To find which of 10 films with (110) faces reaches an ionisation energy of 6.509 eV to within 0.200 eV, candidates were calculated in turn using HSE06@PBE as implemented in GPAW. Before the calculations, the structures were relaxed with PBE.

For each candidate, the band gap had already been calculated. These values are as follows.

| candidate | crystal structure | film | band gap (eV) |
|---|---|---|---|
| In2Si2O7(110) | C2/m | 15.7 Å | 3.9 |
| Na2LiGaAs2(110) | Cmce | 9.2 Å | 1.3 |
| InP(110) | zinc blende | 8.4 Å | 1.8 |
| Y2Si2O7(110) | C2/m | 10.8 Å | 5.9 |
| SnTe(110) | rock salt | 13.6 Å | 0.8 |
| TaAlO4(110) | C2/m | 3.6 Å | 6.0 |
| In2Se3(110) | Imm2 | 7.7 Å | 2.3 |
| GeSe2(110) | I-42d | 6.4 Å | 2.1 |
| Cd3Se2S(110) | – | 13 Å, S at the surface | 1.8 |
| Si4SO7(110) | – | 12 Å, S at the surface | 4.3 |

In earlier results for films with (110) faces, the band gap and the ionisation energy mostly rise together, and this relation guided which candidate came next.

The first candidate is InP(110), whose ionisation energy comes out as 5.628 eV. As the value is below the target, In2Se3(110) is chosen next for its larger band gap of 2.3 eV, and it gives 6.645 eV. Its result meets the target of 6.509 eV within the tolerance, which identifies it as the crystal sought.